The problem is to find the share of Sn replaced by Pb at which the density of ThCoSn (P-62m) reaches 10.8 g/cm³, within 0.1 g/cm³. Calculations with r2SCAN in the unnamed plane-wave code are used to answer it. Only the settings 0, 33.3, 66.7 and 100 % may be used for runs. Intermediate values are not accessible.

At 33.3 %, the initial run gives 11.4 g/cm³. This value is too high. One run alone cannot show which way to go, so we next calculate at 100 %, with the result 12.6 g/cm³. Since the last step went the wrong way, we reverse direction and try 0 %. This gives 10.8 g/cm³. The result therefore meets the target within the tolerance. In total, three runs were needed.

All of the runs described so far are summarised below in the order of their execution.

```
share replaced (%)  density (g/cm³)
33.3                           11.4
100                            12.6
0                              10.8
```